We want to find the biaxial strain in the (0001) plane at which the strain normal to the plane of Ta4WC5 (R-3m) reaches -1.2 %, within 0.1 %. We answer this with calculations using PBE in VASP 6.6.1. The runs are limited to -1.5, -0.75, +0.75 and +1.5 %.

The first run is at -0.75 %. It gives 0.6 %. The result was too high, so the setting had to change. From physics, a crystal that is stretched in a plane usually gets thinner across it. This points to +0.75 %, which gave -0.6 %. A linear estimate from the last two runs gives about +1.50 %. The closest setting we have is +1.5 %. The run there gives -1.2 %. This is within the tolerance of the target, so the search ends.